Which of these 15 crystals that contain nickel has a density of 13.5 g/cm³, within 0.2 g/cm³? We find out by running PBEsol in the unnamed code on one candidate at a time. For each candidate, the mean atomic mass is already known. Here it is:

| candidate | structure | mean atomic mass (u) |
|---|---|---|
| Co3Ni3Sn4TeS3 | Cm | 75 |
| Ni2CuAuSn4 | P2/m | 107 |
| Fe4Ni7Pt5 | P-4m2 | 101 |
| Al3NiCu2 | P-3m1 | 44 |
| Ni2CuSn3 | R-3c | 90 |
| Li3CoNi5Ge3 | Imm2 | 49 |
| YNi2Si2 | I4/mmm | 52 |
| LuNi2B2C | I4/mmm | 54 |
| NiPtGe2 | P2_1/c | 100 |
| Ni4SbAs2P | Pmm2 | 67 |
| FeNi | Fmmm | 57 |
| Zn2NiCu | Pmmm | 63 |
| ZnNi2O4 | spinel | 35 |
| Co2NiO4 | spinel | 34 |
| Ni4BiAs3 | Imm2 | 84 |

If we look at earlier results for crystals that contain nickel, a higher mean atomic mass mostly comes with a higher density. We choose the next candidate with that in mind.

1. We begin with Ni2CuSn3 and get 8.7 g/cm³.
2. That is too low, so we pick a crystal with a higher mean atomic mass: Fe4Ni7Pt5, at 101 u, which gives 13.6 g/cm³.

This crystal fits 13.5 g/cm³, and the search ends here after two runs.